### ZrHfN2O (Cm): setting the effective hole mass by varying the biaxial strain in the (010) plane

For ZrHfN2O (Cm), the biaxial strain in the (010) plane is sought at which the effective hole mass comes to 1.09 mₑ (within 0.02 mₑ). Calculations with r2SCAN in VASP were used for this. Apart from 0, +1.5, +3 and +4.5 %, no settings are accessible to the runs.

The initial run was done at 0 % and yields 0.91 mₑ. The first run was made at an extreme of the available settings, and its result was too low. Only settings on one side therefore remain, so +1.5 % was tried next. This gave 0.99 mₑ. A straight line through the last two runs reaches the target at about +3.4 %. The nearest available setting is +3 %, which gives 1.09 mₑ. With this, the tolerance is satisfied and the search was stopped.

The table below lists every run mentioned above, in the sequence in which the runs were made.

```
strain (%),hole mass (mₑ)
0,0.91
1.5,0.99
3,1.09
```